For AlGaIn6N8 (P3m1), the biaxial strain in the (0001) plane is sought at which the density comes to 6.452 g/cm³ (within 0.020 g/cm³). Calculations with MACE-MPA-0 in MACE were used for this. Runs can only be performed at the following settings: -1.5, 0, +1.5 and +3 %.

Starting at 0 %, the result is 6.331 g/cm³. The value so far is too low. Since stretching a crystal usually lowers its density, the next run uses -1.5 %, which gives 6.464 g/cm³.

That lies within the tolerance, and no further runs were needed. If the runs are interpolated, exactly 6.452 g/cm³ corresponds to about -1.36 %.